A target phonon-limited resistivity at 300 K among crystals of space group Pm-3m

We search among 13 crystals of space group Pm-3m for one with a phonon-limited resistivity at 300 K of 23.8 μΩ cm within 1.0 μΩ cm, computing one candidate at a time with PBEsol in the unnamed plane-wave code. We take the Drude plasma energy of each candidate from earlier calculations and collect it in the table below.

```
candidate  Drude plasma energy (eV)
Zr4O                           4.84
Ca3SnN                         2.98
Sc3AlO                         3.71
La3ZrO                         4.15
La3InN                         3.60
Sc3InO                         3.50
La4O                           5.02
La3AlO                         4.07
Lu4O                           3.96
Y3ScO                          3.32
Y3AlO                          4.06
Ca3GeN                         2.86
Sc3GaO                         3.69
```

Among crystals of space group Pm-3m, a higher Drude plasma energy has mostly gone together with a lower phonon-limited resistivity at 300 K in earlier results, and the search makes use of this.

We begin with Sc3InO and find 26.0 μΩ cm. Too high. Next comes La3InN, with a higher Drude plasma energy of 3.60 eV. We obtain 33.7 μΩ cm. For La3InN the value moves the wrong way. The Drude plasma energy guides the search only in part, and we continue. To lower the result, we pick Y3AlO, whose Drude plasma energy is higher at 4.06 eV. The calculation gives 24.2 μΩ cm. We accept Y3AlO, which gives 24.2 μΩ cm and thus meets the target after three runs.